Calculations with PBE in VASP were used to find at which biaxial strain in the (100) plane the in-plane stress of Fe3Ni3Si2 (Pmmm) came to -2.004 GPa, within 0.300 GPa. No runs were possible at settings other than -2, -1, +1 and +2 %.

The search began at +1 %, which gave 1.260 GPa. The last value was too high. The next setting, -1 %, was taken from the side indicated by the fact that more stretching needs more tensile stress, and the run gave -1.897 GPa. The result matched the target of -2.004 GPa within the tolerance, and no further runs were made.